Among 8 crystals that contain titanium, one is sought whose formation energy equals -0.406 eV/atom within 0.100 eV/atom. The candidates are calculated one after the other with MACE-MPA-0 in MACE 0.3.16.

The volume per atom of each candidate is known from earlier calculations and is listed below.

\begin{tabular}{lrr}
\hline
candidate & structure & volume per atom (Å³) \\
\hline
Ti3Hg & Cu3Au type & 17.5 \\
HfTiV2Si4 & R3m & 15.1 \\
Zr3TiO8 & Pmm2 & 11.5 \\
Sr2TiIrO6 & P4/mcc & 12.5 \\
Sr4ZrHf2TiO12 & P4/m & 13.6 \\
TiCo2Sn & Heusler & 13.9 \\
Ti12TlCd2Sn & P-6m2 & 18.0 \\
TiTaC & R3m & 13.5 \\
\hline
\end{tabular}

Earlier results for crystals that contain titanium show that those with a larger volume per atom mostly have a higher formation energy. This guides the choice of candidates.

For Ti3Hg, the first candidate, the calculation gives -0.037 eV/atom. To lower the result, the search moves to a smaller volume per atom: HfTiV2Si4, with 15.1 Å³, gives -0.365 eV/atom. The search is thus complete: this crystal meets the requirement within the tolerance.